## Target volume per atom of ZnO (rock salt): determination of the share of Zn replaced by Cd

The share of Zn replaced by Cd is sought at which ZnO (rock salt) has a volume per atom of 10.708 Å³ within 0.200 Å³. Each run is an r2SCAN calculation in the unnamed plane-wave code. The accessible settings are limited to 0, 25, 50, 75 and 100 %.

The first run, at 0 %, gives 9.715 Å³. The first run sat at one end of the settings and fell short of the target. Only one side is left to search, so 50 % comes next, with 11.569 Å³. A straight line through the last two runs reaches the target at about 27 %. The nearest available setting, 25 %, gives 10.705 Å³. The result is within the tolerance, so the search stops here, after three runs.